**Using pressure to steer CoNi2Si6 (I4/mmm) toward a chosen lattice parameter a**

We look for the pressure that brings the lattice parameter a of CoNi2Si6 (I4/mmm) to 3.7674 Å, within 0.0020 Å, calculating each setting with CHGNet 0.3.0 in the chgnet package. Only the settings 0, 1.5, 3, 4.5 and 6 GPa are available, so the search is limited to these values.

The first run, at 0 GPa, gives 3.7969 Å. Our value is too high, and pressure usually shortens the lattice parameters. The search therefore moves to 3 GPa, where we get 3.7795 Å. A linear estimate based on the last two runs gives 5.1 GPa. Next is 4.5 GPa, the closest available setting, with a result of 3.7686 Å. That result is close enough to the target of 3.7674 Å, and we stop after three runs.